The question is which pressure gives ZrC (rock salt) a Young's modulus of 365.29 GPa, to within 0.70 GPa. I answered it with PET-OMAD-S calculations in UPET. Runs are only available at 0, 1.5, 3 and 6 GPa.

Starting at 0 GPa: 351.33 GPa. The value from the first run, at the edge of the available settings, is too low. That leaves one direction only, and 1.5 GPa gives 352.13 GPa. Correct direction, too small a step. Next run at 6 GPa: 365.38 GPa. That meets the target of 365.29 GPa within the tolerance, so no further runs are needed. For exactly 365.29 GPa, interpolation gives about 5.97 GPa.

The table lists every run from above in the order it was made.

| pressure (GPa) | Young's modulus (GPa) |
|---|---|
| 0 | 351.33 |
| 1.5 | 352.13 |
| 6 | 365.38 |